# A search of crystals that contain silicon for a specified bulk modulus

Which of 12 crystals that contain silicon has a bulk modulus of 82 GPa, within 4 GPa? We calculated the bulk modulus with PBE in the unnamed code, one candidate at a time.

For each candidate, the volume per atom is already available from earlier calculations and is given in the table below.

```
candidate         structure  volume per atom (Å³)
ZnSiN2               P2_1/c                 11.13
Ni2PdRuSi2Ge2            Pm                 13.99
NiPtSiGe             Pmc2_1                 14.49
ZrHfSiGeO8             Pmmm                 11.14
ScInSi2O7                C2                 12.11
ZrPtSi         half-Heusler                 19.21
NbSiC2               P6_3mc                 12.45
MgCu2SiS4            Pmn2_1                 19.06
Zr2Ni2PtRuSi4          C222                 14.87
Ni2SiGe              Pmc2_1                 12.97
Si2Ge                  P3m1                 21.43
NiRuSiGe                 Pm                 13.74
```

Earlier results establish a tendency within crystals that contain silicon: those with a larger volume per atom mostly have a lower bulk modulus. The candidates were chosen with this in mind.

We began with NiPtSiGe, for which the bulk modulus is 155 GPa. As the result exceeds the target, we turned to a crystal with a larger volume per atom, namely Si2Ge (21.43 Å³), which yields 79 GPa. With the tolerance met, this crystal is identified as the one sought.